**Dependence of the transverse strain of NbW3SeS7 (Pm) on the strain along [100] under uniaxial stress**

The question here is which strain along [100] under uniaxial stress gives NbW3SeS7 (Pm) a transverse strain of 0.34 %, within 0.03 %. It is answered by a series of PBE+D3(BJ) calculations in GPAW 26.7.0. Calculations are available only at the settings -2, -1, +1 and +2 %.

The first run, at -1 %, gives 0.17 %.

At this stage the value was too low. It is known that a crystal that is stretched in one direction usually shrinks across it. The search therefore turned to -2 %, and the result was 0.34 %. The result falls within the tolerance, which ends the search after two runs.